This search looks for the share of Si replaced by Ge at which ZrSi2 (Cmcm) has a volume per atom of 18.01 Å³, within 0.08 Å³. Each run uses r2SCAN in the unnamed plane-wave code. Runs are available only at 0, 12.5, 62.5, 87.5 and 100 %.

Run one is at 0 % and gives 16.75 Å³. The starting setting was the most extreme one available. Its value fell short of the target. Settings on the far side do not exist, so the search moved the other way. With 62.5 %, the value is 17.69 Å³. A straight line through the last two runs reaches the target at about 84 %. The nearest available setting is 87.5 %. It gives 18.06 Å³. No further runs are needed. The tolerance is met.